Finding the share of Si replaced by Ge at which SiPbC2 (P3m1) reaches a wanted density

This search targets a density of 7.573 g/cm³ (within 0.030 g/cm³) for SiPbC2 (P3m1), varying the share of Si replaced by Ge. All runs use PBE in CP2K. Runs can be performed at 0, 33.3, 66.7 and 100 %, but not at any intermediate setting.

We start at 0 %, which gives 7.368 g/cm³. A value that is too low at an end setting leaves only one direction open. Moving that way, we try 66.7 % next and find 7.790 g/cm³.

A linear estimate from the last two results points to about 32 %, so we run at 33.3 % and obtain 7.586 g/cm³. This is within the tolerance, so the search ends here after three runs.